### Tuning the band gap of CsRbMg2Cl6 (P-6m2) by biaxial strain in the (0001) plane

For CsRbMg2Cl6 (P-6m2), the biaxial strain in the (0001) plane is sought that gives a band gap of 4.951 eV to within 0.007 eV. Each setting is evaluated with PBE in ABINIT. Calculations are available only at -3, -2, -1 and 0 %, so the question can be answered only for these settings.

For the first run, at −1 %, the value obtained is 4.992 eV.

The value is too high. Since one run alone does not indicate the direction, a second calculation follows at 0 %, yielding 4.946 eV.

This lies within the tolerance, and the search ends.